Reaching a target lattice parameter a in TaNbN (Cm) through the share of Nb replaced by V

To find the share of Nb replaced by V at which TaNbN (Cm) has a lattice parameter a of 5.158 Å (within 0.010 Å), I ran PBEsol calculations in VASP. We can run the calculations at 0, 33.3, 66.7 and 100 % and at no other setting.

A first calculation at 0 % returns 5.262 Å.

The first result, taken at the outermost setting, exceeded the target. The search can only move one way from there, so 66.7 % followed, giving 5.136 Å.

The results at 0 % and 66.7 % fall on either side of the target, so 33.3 % was chosen between them. It gives 5.188 Å.

There is no setting between 33.3 % and 66.7 %, and the target of 5.158 Å sits between their results without either being within the tolerance. The closest is 66.7 %, giving 5.136 Å. A linear estimate for the target is about 53 %.